We have 13 crystals of four elements and want one whose bulk modulus is 45.96 GPa, give or take 5.00 GPa. The bulk modulus is calculated with SIESTA at the RPBE level, one crystal at a time. Earlier calculations provide the following values of the volume per atom for the candidates.

| candidate | structure | volume per atom (Å³) |
|---|---|---|
| MgZnSeS | R3m | 24.42 |
| Cs2LaAgCl6 | Fm-3m | 35.67 |
| Cs2NaLaCl6 | Fm-3m | 36.26 |
| Zr4Co4Sb3As | P-43m | 18.84 |
| Ba2AgAuBi2 | P-6m2 | 35.42 |
| Cs2LiLaCl6 | Fm-3m | 33.53 |
| MgAlHC | P4/mmm | 10.34 |
| MgZnCd2O4 | Pm | 14.79 |
| TiCdSO2 | P4/mmm | 15.31 |
| Mg2Zn3Cd2Se7 | R3m | 27.33 |
| Cs2TaNbO6 | P4/mmm | 14.50 |
| Ba2AgAuBi2 | P-3m1 | 35.37 |
| Y2ScAlN4 | P2/m | 12.69 |

We can use earlier results for crystals of four elements here: those with a larger volume per atom mostly have a lower bulk modulus, so this guides the choice.

The first candidate is Cs2TaNbO6. Its bulk modulus comes out as 151.02 GPa. That is too high, so we pick a crystal with a larger volume per atom: Cs2LiLaCl6, whose volume per atom is 33.53 Å³. It gives 18.70 GPa. The last two results define a straight line that reaches the target at a volume per atom of about 29.61 Å³. Mg2Zn3Cd2Se7, with 27.33 Å³, is the closest of the remaining crystals, and it gives 48.90 GPa. This is within the tolerance, so this crystal is the one we were looking for.